Locating the thickness of a film with (001) faces at which CoPt (Pmma) attains a given mean nearest-neighbour distance

We seek the thickness of a film with (001) faces at which the mean nearest-neighbour distance of CoPt (Pmma) equals 2.5953 Å to within 0.0005 Å. The calculations use MACE-MPA-0 as implemented in MACE 0.3.16. Runs are limited to 4.6, 9.1, 13.7 and 18.2 Å, and no intermediate settings are available.

A first calculation is made at 18.2 Å and gives 2.6003 Å. A value that is too high at the outermost setting leaves only one direction for the search. The next run therefore used 9.1 Å, and the value obtained was 2.5956 Å. The deviation from the target is now within the tolerance. In all, two runs were made.